Determination of the biaxial strain in the (0001) plane at which NaLiTe2 (P6_3/mmc) attains a specified in-plane stress

The question considered is which biaxial strain in the (0001) plane brings the in-plane stress of NaLiTe2 (P6_3/mmc) to −0.93 GPa, with a tolerance of 0.09 GPa. It is answered by PBEsol calculations in GPAW 26.7.0. The search is restricted to the computed settings, namely -1.5, -0.75, +0.75 and +1.5 %.

A first calculation at −0.75 % gives −0.45 GPa. As more stretching needs more tensile stress, and the value obtained so far was too high, the search continued with −1.5 %. The result was −0.92 GPa. As the result falls within the tolerance, the search is complete.